Search among lead-doped crystals for a given substitution energy

Target: a substitution energy of 7.063 eV, within 0.300 eV, among 8 lead-doped crystals. Each candidate is calculated separately with PBE in VASP 6.6.1.

Table: change in volume per atom of the candidates, from earlier calculations.

| candidate | crystal structure | defect | change in volume (%) |
|---|---|---|---|
| NiSb2 | Pnnm | Pb-doped, cell of 24 atoms | 0.7 |
| Ga6AsN5 | P31m | Pb-doped, cell of 36 atoms | 3.3 |
| GaInAs2 | R3m | Pb-doped, cell of 28 atoms | 3.0 |
| MgCu4Sn | F-43m | Pb-doped, cell of 24 atoms | 1.2 |
| AlBO3 | R-3c | Pb-doped, cell of 40 atoms | 7.1 |
| Al10WMo | P312 | Pb-doped, cell of 36 atoms | 2.6 |
| GaAl3As4 | P2/m | Pb-doped, cell of 32 atoms | 3.2 |
| ZrHfCN | P4/mmm | Pb-doped, cell of 32 atoms | 2.8 |

Among lead-doped crystals, a larger change in volume per atom mostly goes with a higher substitution energy, according to earlier results. The choice of the next candidate follows this trend. Run 1: Pb-doped GaAl3As4, substitution energy 1.346 eV. Below target, so the next choice is Pb-doped AlBO3, with a larger change in volume per atom of 7.1 %. It yields 7.008 eV. This is within the tolerance of the target, so this crystal is the one sought.